## Biaxial strain in the (11-20) plane as a means to set the volume per atom of W6MoN7 (P-6m2)

At which biaxial strain in the (11-20) plane does the volume per atom of W6MoN7 (P-6m2) come to 10.167 Å³, within 0.020 Å³? This is answered with PBEsol in the unnamed plane-wave code. Runs are available only at 0, +1, +2 and +3 %.

A first run is made at 0 %. The result is 10.045 Å³. The next run uses +2 % and gives 10.312 Å³. This choice follows from the last result, which was too low, and from the fact that stretching a crystal usually gives it more volume. A straight line through the last two points crosses the target at about +0.9 %. The run at +1 %, the nearest setting, gives 10.176 Å³. With this, the target is reached. Three runs were needed in total.